The aim here is to find the volume per atom at which Sn (fcc) has a pressure of 0.5 GPa, within 0.1 GPa. The calculations use r2SCAN in VASP. Runs exist for 24.049, 25.142, 26.235, 27.06, 27.205, 27.338, 27.831, 28.082, 29.514 and 30.608 Å³ and for no other settings.

A first calculation at 24.049 Å³ comes out at 8.6 GPa. The value so far is too high. Since a smaller volume means a higher pressure, the next setting to try is 25.142 Å³, which gives 5.0 GPa. From the last two runs, a linear estimate gives roughly 26.51 Å³. The next run is at 26.235 Å³, the nearest available, and gives 2.2 GPa. Going by a straight line through the last two runs, the target should be at about 26.90 Å³. Running at the nearest setting, 27.06 Å³, gives 0.5 GPa. That is within the tolerance, so the search stops here.